Volume per atom of Si2N2O (Cmc2_1) as a function of biaxial strain in the (010) plane

The aim is to establish the biaxial strain in the (010) plane for which the volume per atom of Si2N2O (Cmc2_1) lies within 0.1 Å³ of 12.1 Å³. To this end, runs at several settings were made with MACE-MPA-0 in MACE 0.3.16. Calculations can be performed only at the following settings: 0, +1.2, +2.4 and +3.6 %.

The search begins at +1.2 %, where the value obtained is 12.4 Å³.

The next run uses 0 % and gives 12.2 Å³. This setting was chosen because the value so far was too high, and stretching a crystal usually gives it more volume.

This result agrees with the target of 12.1 Å³ within the tolerance, and the search ends after two runs.